At which pressure does the density of NbS (NiAs type) reach 6.79 g/cm³, within 0.01 g/cm³? Calculations with MS2 in VASP answer this. The possible settings are 0, 2.5, 5 and 7.5 GPa. Values between them were not calculated.

The first run, at 0 GPa, gives 6.62 g/cm³. The last result was too low. In general, pressure raises the density. This led to 5 GPa as the next setting, with a result of 6.79 g/cm³. This is close enough to the target. The search took two runs in all.